The aim is to find the share of Rh replaced by Ni at which the lattice parameter b of Rh3Te4 (C2/m) reaches 3.956 Å, within 0.004 Å. Calculations with PBEsol in SIESTA 5.4.2 are used to answer this. Calculations are available only at 0, 33.3, 66.7 and 100 %, so the question can be answered only for these settings.

Starting at 66.7 %, the calculation returns 4.000 Å. A second run at 33.3 % serves to find the direction, as the first value is too high. This run yields 4.017 Å. The previous step was in the wrong direction. A run on the opposite side, at 100 %, yields 3.957 Å. That value is acceptable, and the search is complete.